We wanted to find the biaxial strain in the (010) plane at which TiNb5C3N3 (Cm) had a volume per atom of 10.650 Å³, give or take 0.010 Å³. For that we ran PET-MAD-S 1.6 in UPET. Only the settings -2.4, -1.6, -0.8 and 0 % are admissible for the calculations.

We started at 0 % and got 10.938 Å³. Since stretching a crystal usually gives it more volume, and our value was too high, we went to −0.8 % next. It came out at 10.845 Å³. A straight line through the last two runs reached the target at about −2.48 %. The nearest setting available was −2.4 %, and it gave 10.656 Å³. That landed within the tolerance, which ended the search.